Search over strain along [0001] under uniaxial stress for a chosen mean nearest-neighbour distance in CdTe (wurtzite)

Aim: find the strain along [0001] under uniaxial stress at which CdTe (wurtzite) has a mean nearest-neighbour distance of 2.797 Å, within 0.001 Å. Calculations with bond-order in LAMMPS. Runs can be set up at -1, -0.5, 0, +0.5 and +1 %. Intermediate settings are not possible.

First run at −0.5 %: 2.802 Å. With the value too high, −1 % is taken next, since stretching a crystal usually moves its atoms apart. Obtained: 2.797 Å. The target was 2.797 Å, and this result is within tolerance. Done.